Se (P3_221): minimum direct gap against pressure

We search for the pressure that brings the minimum direct gap of Se (P3_221) to 0.253 eV. The tolerance is 0.005 eV. All runs use LDA in CP2K 2026.2. Calculations can be done for 0, 0.5, 1 and 1.5 GPa and for no other setting.

A run at 1.5 GPa comes first. It gives 0.191 eV.
The first run sat at the edge of the available settings. Its value came out too low. All remaining candidates lie on one side, and 1 GPa is next. It yields 0.220 eV.
A straight line through the last two runs reaches the target at about 0.43 GPa. The nearest available setting is 0.5 GPa. It gives 0.253 eV.
This falls within the tolerance of the target value, 0.253 eV. The search ends after three runs.